Which of 9 crystals that contain palladium has a transverse speed of sound of 2.429 km/s, within 0.020 km/s? I worked through them one at a time with EAM calculations in LAMMPS. The table below lists the mean nearest-neighbour distance of every candidate, as known from earlier calculations.

| candidate | mean nearest-neighbour distance (Å) |
|---|---|
| FeCo2Pd3 (Pmm2) | 2.59 |
| Co5AgPd (P2_1/m) | 2.53 |
| Co5Pd (R32) | 2.53 |
| NiPd2Pt (Pmm2) | 2.64 |
| FeCoAuPd (Pmmm) | 2.66 |
| Fe9CoPdPt (Pm) | 2.46 |
| FeCoPd2 (Pmmm) | 2.65 |
| Co3Pd (C2/m) | 2.54 |
| Fe9NiPdPt (Amm2) | 2.54 |

In earlier results for crystals that contain palladium, the ones with a larger mean nearest-neighbour distance mostly had a lower transverse speed of sound, which is what I used here.

1. For FeCoAuPd, my first candidate, the transverse speed of sound is 2.024 km/s.
2. That is too low. The next candidate has a smaller mean nearest-neighbour distance. It is Co3Pd, at 2.54 Å, and it gives 2.427 km/s.

So this is the crystal I was looking for.